Target ionisation energy search in films that contain magnesium

Goal: among 15 films that contain magnesium, find one with an ionisation energy of 4.731 eV within 0.100 eV. Each candidate is calculated in turn with PBEsol using VASP.

The band gap of each candidate is known from earlier calculations, as listed below.

| candidate | crystal structure | film | band gap (eV) |
|---|---|---|---|
| MgZn3O4(11-20) | P3m1 | 6.5 Å | 1.77 |
| CaMgO4(001) | P2_1/c | 7.7 Å | 2.99 |
| MgZn3CdSe5(11-20) | R3m | 6.1 Å | 2.06 |
| MgSnN2(11-20) | R3m | 6.8 Å | 0.40 |
| MgS(10-10) | wurtzite | 10.5 Å | 3.19 |
| Mg2Cd3O5(110) | – | 9 Å, Mg at the surface | 0.93 |
| Mg2ZnO3(11-20) | P-3m1 | 7.5 Å | 1.20 |
| MgVO3(110) | Cmcm | 14.0 Å | 0.43 |
| Mg2Zn3F10(001) | – | 8 Å, Mg at the surface | 4.09 |
| CaMgC2N4(010) | C2/m | 5.2 Å | 2.74 |
| MgO(110) | rock salt | 22.3 Å | 2.18 |
| Mg3BN3(110) | P4/mmm | 8.7 Å | 0.50 |
| MgZn2Se3(11-20) | P3m1 | 4.1 Å | 2.48 |
| Mg4TeSe3(010) | Cm | 8.6 Å | 2.60 |
| MgZr2O5(001) | Cmcm | 10.4 Å | 3.80 |

Guiding the choice is a trend from earlier results for films that contain magnesium: those with a larger band gap mostly have a higher ionisation energy.

First up: Mg2Zn3F10(001), with an ionisation energy of 7.048 eV. Too high. Turning to a smaller band gap, the next candidate is Mg2ZnO3(11-20) (1.20 eV), which gives 4.670 eV. The search ends here, after two runs: this crystal meets the target, 4.731 eV.